Among 13 crystals that contain zinc, we looked for a crystal whose mean nearest-neighbour distance came to 2.681 Å, to within 0.030 Å, running LDA in SIESTA for one candidate at a time.

The mean atomic mass of every candidate was already known and was listed as follows.

```
candidate    structure  mean atomic mass (u)
ZnSn3O4            P-1                    61
LiZnPS4            I-4                    33
MgZnGe4O10        Amm2                    34
ZnPbSbAs    I2_12_12_1                   117
TiZnGaIr         F-43m                    94
CaZnCu4          P-6m2                    60
ZnCd3Te4         P-43m                   114
ZnS          rock salt                    49
ZnGaPS             R3m                    50
Mg2ZnCdO4           Pm                    36
MgZnS2            R-3m                    38
ZnCd3Te2S2        Cmm2                    90
ZnCdSeS           P3m1                    72
```

Earlier results for crystals that contain zinc showed that those with a higher mean atomic mass mostly had a larger mean nearest-neighbour distance. We used that to guide the choice.

The search began with MgZnS2, at 2.228 Å. The value was too low. Next came ZnCd3Te2S2, a crystal with a higher mean atomic mass (90 u), and it gave 2.466 Å. To bring the value up, the next pick had a higher mean atomic mass. It was ZnCd3Te4, whose mean atomic mass was 114 u, and the result was 2.668 Å. This was the crystal we wanted, so we stopped there.